Finding the strain along [100] under uniaxial stress that gives MgCu2SiSe4 (Pmn2_1) a chosen mean nearest-neighbour distance

We want the strain along [100] under uniaxial stress that brings the mean nearest-neighbour distance of MgCu2SiSe4 (Pmn2_1) to 2.3494 Å. A deviation of up to 0.0004 Å is accepted. The runs use PBEsol, in VASP. Runs are only possible at -4.5, -3, -1.5 and 0 %.

We start at 0 %. The result is 2.3548 Å.
The current value is too high. It is known that stretching a crystal usually moves its atoms apart. This points towards -1.5 %, which gives 2.3523 Å.
On a straight line through the last two results, the target lies at about -3.2 %. At -3 %, the nearest available setting, we get 2.3494 Å.
This is within the tolerance, so the search ends.